At which thickness of a film with (110) faces does the mean nearest-neighbour distance of BP (zinc blende) reach 1.913 Å, within 0.002 Å? This is determined here through r2SCAN calculations in GPAW. The runs were restricted to 6.4, 11.2, 16 and 20.8 Å, and no other settings can be evaluated.

The run at 20.8 Å returns 1.949 Å. An extreme setting was used for the first run, and the resulting value exceeded the target. The remaining settings all lie on one side of it. Of these, 11.2 Å came next and gave 1.935 Å.

The last step went in the right direction but not far enough, so 6.4 Å is tried next. It gives 1.913 Å. With this result inside the tolerance, the search stops.